Goal: find which of 12 crystals that contain tantalum has a density of states near the Fermi level of 0.546 states/eV per atom, within 0.020 states/eV per atom. We calculate the density of states near the Fermi level one candidate at a time with r2SCAN in the unnamed code. Below, the table gives each candidate with its mean nearest-neighbour distance from earlier calculations.

```
candidate           mean nearest-neighbour distance (Å)
ZrTaAlC (P-6m2)                                  2.4000
ZrTa3Si2 (Fmm2)                                  2.6320
TaW7 (P-4m2)                                     2.6094
TaWO4 (Cmmm)                                     1.9851
Ba2TaSbO6 (P4/mmm)                               2.2287
Ta3W (P4/mmm)                                    2.8110
HfTaN2 (P-6m2)                                   2.2186
TaCuW2 (P4mm)                                    2.6949
TaInS2 (P-6m2)                                   2.5618
TaNbSi (Fmmm)                                    2.6035
TaAl4W (P4/mmm)                                  2.7041
TaGe3 (I4/mmm)                                   2.7217
```

Earlier results for crystals that contain tantalum show that those with a larger mean nearest-neighbour distance mostly have a higher density of states near the Fermi level. This guides the choice of candidates.

We start with Ta3W and get 1.024 states/eV per atom. We need a lower value and turn to Ba2TaSbO6, with a smaller mean nearest-neighbour distance of 2.2287 Å. It returns 0.106 states/eV per atom. A straight line through the last two results puts the target at a mean nearest-neighbour distance of about 2.5078 Å. Of the candidates left, TaInS2 comes nearest (2.5618 Å) and gives 0.341 states/eV per atom. That is too low, so we move to a crystal with a larger mean nearest-neighbour distance: TaAl4W, at 2.7041 Å. It gives 0.709 states/eV per atom. Linear estimate: a mean nearest-neighbour distance of about 2.6411 Å. Nearest remaining candidate: ZrTa3Si2 (2.6320 Å). Result: 0.554 states/eV per atom. That matches 0.546 states/eV per atom, and the search ends with this crystal after five runs.